The task was to determine the strain along [001] under uniaxial stress that brings the volume per atom of PdPt7Si7Ge (Pm) to 15.014 Å³ within 0.005 Å³. I used PBEsol in VASP for this. Only the settings -0.75, 0, +0.75 and +1.5 % can be run, and no values in between.

A first run at +1.5 % gave a value of 15.079 Å³.

With the result too high, I relied on the fact that stretching a crystal usually gives it more volume. That points towards 0 %, which gave 15.011 Å³. With this result the target is met within the tolerance, after two runs.